TaMo2SnS8 (P-6m2): tuning the mean nearest-neighbour distance through the share of S replaced by Se

The question is this. At which share of S replaced by Se does the mean nearest-neighbour distance of TaMo2SnS8 (P-6m2) reach 2.5129 Å, within 0.0040 Å? Calculations with PBE+D3(BJ) in GPAW 26.7.0 will answer it. Runs are possible at 0, 37.5, 50, 75 and 100 %, and at no other setting.

The first setting is 37.5 %. It gives 2.5029 Å. This is too low. One run does not show which way to go. A second run is therefore made at 50 %. It gives 2.5136 Å. The result is close enough to 2.5129 Å. The search is complete after two runs.